Target: a density of 2.696 g/cm³ for Al4AsP3 (P-43m), within 0.006 g/cm³. The setting varied is biaxial strain in the (111) plane, and each run uses PBEsol in GPAW 26.7.0. No settings other than -0.75, 0, +0.75 and +1.5 % are available for calculation.

First run: 2.712 g/cm³ at 0 %. The value so far is too high. Since stretching a crystal usually lowers its density, the next setting is +1.5 %, which gives 2.655 g/cm³. From the last two runs, a linear estimate places the target at roughly +0.42 %. The run at +0.75 %, the nearest setting, yields 2.683 g/cm³. The search ends without a match. The target of 2.696 g/cm³ falls between the results for neighbouring settings 0 % and +0.75 %, yet both miss the tolerance. +0.75 % comes closest, with 2.683 g/cm³, and linear interpolation puts the target near +0.41 %.

Table of runs, in order of execution:

```json
[
  {"strain (%)": 0, "density (g/cm³)": 2.712},
  {"strain (%)": 1.5, "density (g/cm³)": 2.655},
  {"strain (%)": 0.75, "density (g/cm³)": 2.683}
]
```